# Matching a wanted electron affinity within films that contain indium

Among 11 films that contain indium, one with an electron affinity of 4.422 eV, within 0.030 eV, is sought. Candidates are calculated one at a time with LDA in GPAW 26.7.0. Structures had been relaxed with PBE before these calculations.

Earlier calculations give the following values of band gap for the candidates:

```
candidate         crystal structure                     film  band gap (eV)
YScInN3(110)                      –   10 Å, Y at the surface          0.691
GaInSb2(11-20)                  R3m                    4.5 Å          1.006
GaInAsP(11-20)                 P3m1                    4.1 Å          1.792
GaInP2(100)                  Pmn2_1                    4.0 Å          1.941
InBP2(11-20)                      –    7 Å, P at the surface          0.536
In3SbP2(11-20)                 P3m1                    4.4 Å          1.451
AgInTe2(11-20)                  R3m                    9.3 Å          0.441
InAs(110)                         –  11 Å, As at the surface          0.518
AlIn2AsP2(11-20)               P3m1                    8.3 Å          1.274
In2B2P3N(11-20)                   –    7 Å, N at the surface          0.752
InAlSb2(11-20)                  R3m                    9.1 Å          0.864
```

For films that contain indium, earlier results link a larger band gap mostly to a smaller electron affinity. The search uses this to choose candidates.

GaInP2(100) comes first and gives 3.825 eV. To bring the value up, GaInSb2(11-20) with a smaller band gap (1.006 eV) is calculated next: 3.891 eV. The result is too low, so AgInTe2(11-20) follows, with a smaller band gap of 0.441 eV. It yields 4.702 eV. A straight line through the last two results puts the target at a band gap of about 0.636 eV. Of those left, YScInN3(110) comes nearest (0.691 eV) and gives 3.388 eV. A straight line through the last two points calls for a band gap of about 0.494 eV. InAs(110), whose band gap is 0.518 eV, comes nearest and gives 4.442 eV. The value falls inside the tolerance, so the search stops with this crystal.